For Co6Pd (C2/m), the biaxial strain in the (100) plane is varied until the volume per atom equals 10.969 Å³ within 0.020 Å³. All runs use PBEsol in VASP. No settings other than -3, -2, -1 and 0 % are available for runs.

First, 0 % is tried, giving 11.055 Å³. The value so far is too high. Since stretching a crystal usually gives it more volume, -2 % was run next. It gave 10.858 Å³. A linear estimate from the last two runs puts the target near -0.9 %. The closest setting available is -1 %, which gives 10.958 Å³. This result lies within the tolerance, so no further runs are needed. Total: three runs.